### The pressure required for a set lattice parameter a in Fe2CoO4 (spinel)

Problem: find the pressure for which the lattice parameter a of Fe2CoO4 (spinel) equals 8.4082 Å within a tolerance of 0.0040 Å. Calculations use r2SCAN in VASP. Consider only 0, 1.5, 3 and 6 GPa, since runs at any other setting are not possible here.

The run at 3 GPa returns 8.3990 Å. With the value too low, the next setting is chosen on the side indicated by the fact that pressure usually shortens the lattice parameters. This is 1.5 GPa, and the result is 8.4199 Å. Result. Between 1.5 GPa and 3 GPa there is no further setting, and the target 8.4082 Å lies between their results. Neither is within the tolerance. The best available choice is 3 GPa, which gives 8.3990 Å. Interpolating linearly, the target corresponds to about 2.3 GPa.